# Finding the pressure that gives KSnI3 (cubic perovskite) a chosen volume per atom

We seek the pressure at which KSnI3 (cubic perovskite) has a volume per atom of 40.0 Å³, to within 0.4 Å³, and we use r2SCAN in VASP 6.6.1 to find it. We can run the calculation only at 0, 2, 4, 6 and 8 GPa.

We start the search at 0 GPa, which gives 48.1 Å³.
So far the value is too high. Given that pressure lowers the volume per atom, the search turns to 2 GPa, where the calculation yields 43.5 Å³.
Drawing a straight line through the last two results, we expect the target at about 3.5 GPa. The nearest setting we can use is 4 GPa, which yields 40.7 Å³.
The last change points the right way without reaching the target, so we push on to 6 GPa. There we find 38.6 Å³.
Both 4 GPa and 6 GPa, two adjacent settings, miss the tolerance, although their results enclose the target 40.0 Å³. The best available choice is 4 GPa, with 40.7 Å³. Linear interpolation between the two results gives about 4.7 GPa as the point where the target lies.